**Tuning the Young's modulus of Mg2FeH6 (Fm-3m) through the pressure**

To find the pressure at which Mg2FeH6 (Fm-3m) attains a Young's modulus of 215 GPa, within 7 GPa, we performed a series of PBEsol calculations with Quantum ESPRESSO 7.5. Since runs are possible only at 0, 5, 10 and 20 GPa, the answer is restricted to these values.

At 0 GPa, the initial run gives 153 GPa. The opening run used an extreme setting and fell short of the target. This left settings on only one side to test, so 5 GPa was tried next and yielded 176 GPa. Drawing a straight line through the last two points suggests that the target is reached at roughly 13.5 GPa. At the nearest available setting, 10 GPa, the calculation yields 196 GPa. Because the value moved towards the target but fell short, we went on to 20 GPa, where the calculation yields 232 GPa. The search closed without success. Of the two adjacent settings 10 GPa and 20 GPa, whose results enclose the target of 215 GPa, 20 GPa comes nearer with 232 GPa, but still lies outside the tolerance, as does the other. Interpolating linearly between them gives about 15.3 GPa for the target.